## Matching a wanted band gap across crystals of three elements

The task: find one of 9 crystals of three elements whose band gap is 7.088 eV, within 0.200 eV. We calculate candidates one by one with PBE0@PBE in GPAW 26.7.0. Before these calculations we relax all structures with r2SCAN.

Each candidate comes with a known mean atomic mass, listed below.

| candidate | mean atomic mass (u) |
|---|---|
| Cd2SeS (P-4m2) | 83.96 |
| SiGeO4 (Pc) | 27.45 |
| HfSnO4 (Cc) | 60.20 |
| Al4GaP5 (Imm2) | 33.25 |
| BaCd2P2 (P-3m1) | 84.82 |
| GaAl3As4 (Cc) | 56.29 |
| Li2GeS3 (Cmc2_1) | 30.45 |
| La3NbO7 (Cmcm) | 56.51 |
| MgHgS2 (R3m) | 72.25 |

Earlier data on crystals of three elements show a trend. Those with a higher mean atomic mass mostly have a smaller band gap. We let this trend guide the search.

First we calculate Cd2SeS. We get 2.353 eV.

The value falls short. We choose Li2GeS3, whose mean atomic mass of 30.45 u is lower. The calculation yields 4.249 eV.

The result lies below the target. The next candidate needs a lower mean atomic mass. We take SiGeO4 (27.45 u) and get 7.127 eV.

So this crystal is the one we want. The search ends.